The goal here is to find, among 14 crystals of space group R-3 that contain oxygen, one with a band gap of 4.373 eV, within 0.200 eV. Candidates were calculated one after another with G0W0@PBE in VASP 6.6.1. The crystal structures were relaxed beforehand with PBEsol, a different method from the one used for the values here. We already know the mean atomic mass for all candidates, as shown below.

```
candidate	mean atomic mass (u)
MgHfB2O6	32.0
ScAlO3	24.0
AlInB2O6	25.9
MgTiB2O6	19.0
LiAsO3	26.0
CuBiC2O6	39.3
LaCuC2O6	32.2
Li2TaNbO6	38.4
Ba2TaBiO6	76.1
AlCoO3	26.8
MgZrB2O6	23.3
TeSO6	32.0
AlGaB2O6	21.4
YAlO3	32.8
```

For crystals of space group R-3 that contain oxygen, previous calculations suggest a simple rule: where the mean atomic mass is higher, the band gap is mostly smaller. The next candidate is picked accordingly. The search begins with LiAsO3, which gives 6.075 eV. Too high, so we looked for a higher mean atomic mass. The choice is CuBiC2O6, whose mean atomic mass is 39.3 u, and the result is 1.985 eV. Since the value is too low, the next candidate should have a lower mean atomic mass. That is AlCoO3, at 26.8 u, and it yields 2.345 eV. After three runs, the search stops without a match. Going by the results so far and the rule that guided the search, the crystal we want should have a mean atomic mass between 26.0 u and 26.8 u, but none of the candidates not yet computed falls in that range. The closest result came from LiAsO3, at 6.075 eV.